This exercise looks for a band gap of 0.994 eV, within 0.070 eV, among 13 crystals of space group Cm. Candidates are run one after the other with WC in SIESTA 5.4.2. All structures had been relaxed beforehand with r2SCAN. Each candidate's mean atomic mass is already available. The table lists it.

| candidate | mean atomic mass (u) |
|---|---|
| Hf2Ta4WC7 | 96.34 |
| Y2AlGa3N6 | 41.50 |
| TaNbBiAs | 139.44 |
| HfAl4Si2GeO14 | 29.05 |
| Sc2Ge2Te4Se | 91.62 |
| TaNbAsN | 90.70 |
| Si7Ge | 33.65 |
| AlGaIn2P4 | 56.28 |
| YGa3N4 | 44.26 |
| Al2InB3Sb6 | 77.65 |
| ZrHf5CN5 | 88.81 |
| Al4Co2Pt | 60.12 |
| AlGaIn2As4 | 78.25 |

Within crystals of space group Cm, earlier results show that the band gap is mostly smaller when the mean atomic mass is higher. Candidates are chosen with this in mind.

For TaNbBiAs, the first candidate, the calculation gives 0.000 eV. The result falls short of the target. We pick a crystal with a lower mean atomic mass, Hf2Ta4WC7 at 96.34 u, and obtain 0.000 eV. This is too low, so the next candidate has a lower mean atomic mass: Al4Co2Pt, with 60.12 u. It gives 0.000 eV. The value is too low. HfAl4Si2GeO14, with a lower mean atomic mass of 29.05 u, comes next and gives 3.783 eV. Drawing a straight line through the last two results gives a mean atomic mass of about 51.96 u for the target. Next, then, is AlGaIn2P4 (56.28 u), with 1.225 eV. This search ends after five runs with no match for the target of 0.994 eV. By the search rule, the mean atomic mass of the wanted crystal should lie between 56.28 u and 60.12 u. No candidate left on the list has a mean atomic mass there. The best result so far was that of AlGaIn2P4, at 1.225 eV.